**Which of the crystals that contain aluminium has the wanted minimum direct gap**

Which of 12 crystals that contain aluminium has a minimum direct gap of 5.15 eV, within 0.20 eV? The minimum direct gap is calculated for one candidate at a time. The calculations use AM05 in SIESTA.

We start from known values. Earlier calculations give the mean nearest-neighbour distance of all candidates, listed here.

| candidate | mean nearest-neighbour distance (Å) |
|---|---|
| ScAlBi2O6 (P-6m2) | 2.06 |
| AlCoO3 (R-3) | 1.87 |
| AlGa2As3 (I-4m2) | 2.47 |
| Sc2AlInN4 (Cm) | 2.16 |
| Al6GaAs6P (Cm) | 2.45 |
| Al5AsP4 (Cm) | 2.39 |
| AlBN2 (P3m1) | 1.65 |
| Ba2TaAlO6 (Fm-3m) | 2.15 |
| Y2AlGaN4 (I-4) | 2.02 |
| AlBO3 (R-3c) | 1.50 |
| Al2In3P5 (I-4m2) | 2.47 |
| Al5AgS8 (F-43m) | 2.35 |

Among crystals that contain aluminium, a larger mean nearest-neighbour distance mostly goes with a smaller minimum direct gap. Earlier results show this. We use it to pick the next candidate.

First comes ScAlBi2O6. Its result is 1.55 eV. The value falls short. So the search moves to a smaller mean nearest-neighbour distance. Next is AlBO3, with 1.50 Å. It yields 5.83 eV. A linear estimate from the last two results gives a mean nearest-neighbour distance of about 1.59 Å. AlBN2 is nearest among those left. Its mean nearest-neighbour distance is 1.65 Å, and it gives 5.15 eV. This is the crystal we were looking for.